Search over the thickness of a film with (110) faces for AlAs (zinc blende), target ionisation energy 5.736 eV, tolerance 0.002 eV. Method HSE06@PBE, program GPAW. All structures had been relaxed with PBE prior to the calculations. Available settings for the runs: 4.1, 8.1, 12.2 and 16.2 Å. No other values can be run.

At 16.2 Å the first run gives 5.730 eV. The starting setting was the end of the available range, and its value was too low. The search can move in one direction only. Next: 8.1 Å, giving 5.774 eV.

The results at 8.1 Å and 16.2 Å enclose the target. At 12.2 Å, in between, the value is 5.735 eV. The target was 5.736 eV, and this result is within tolerance. Done.